**Adjustment of share of La replaced by Y to set the density of LaS (rock salt)**

Sought: the share of La replaced by Y that gives LaS (rock salt) a density of 4.96 g/cm³ ± 0.04 g/cm³. Method: PBEsol. Program: VASP 6.6.1. Calculations are available only at 0, 25, 50, 75 and 100 %.

Run 1: 75 %, result 5.16 g/cm³. The result lies above the target. To find out which way the value moves, a run at 100 % is made, giving 4.94 g/cm³. This is within the tolerance of the target, and the search ends.